### The formation energy of crystals of space group Cm: a search for a wanted value

Among 12 crystals of space group Cm, we look for one whose formation energy is -0.8963 eV/atom, to within 0.0400 eV/atom. Each candidate is calculated separately with PBEsol+D3(BJ), using SIESTA. For reference, we list the volume per atom of each candidate. These values come from earlier calculations.

| candidate | volume per atom (Å³) |
|---|---|
| In2SeS | 26.485 |
| AlGaInN3 | 12.267 |
| Ga3InO6 | 11.381 |
| Mg6Cd2SeS7 | 23.247 |
| ZnHgS2 | 21.839 |
| Cd4TeSeS2 | 27.287 |
| Cd4Te3Se | 32.045 |
| Ga2SeS | 22.041 |
| AlGa6Sb2As5 | 24.076 |
| Al2SeS | 22.252 |
| Zn6Cd2SeS7 | 20.691 |
| Bi4AsTeSe3Br | 28.538 |

To choose among the candidates, we use a trend seen in earlier results for crystals of space group Cm: those with a larger volume per atom mostly show a higher formation energy. We start the search with Zn6Cd2SeS7 and obtain -0.7404 eV/atom. This is too high, so we turn to a crystal with a smaller volume per atom: AlGaInN3, whose volume per atom is 12.267 Å³. It gives -0.8722 eV/atom. The result lies within the tolerance, which makes this the crystal sought. No further candidates need to be checked.